Let us find the biaxial strain in the (001) plane at which Nb4W3Mo (Pm) reaches a volume per atom of 16.642 Å³, to within 0.030 Å³. We try settings one at a time, calculating each with GPAW 26.7.0 at the PBE level. Only the settings -4.5, -3, -1.5 and 0 % are open to us, so we work with these.

At 0 %, the first calculation gives 16.852 Å³. So far the result is too high. Here it helps that stretching a crystal usually gives it more volume. Following that, we move to -1.5 %, which gives 16.660 Å³. This meets the target of 16.642 Å³ within the tolerance, which took two runs in all.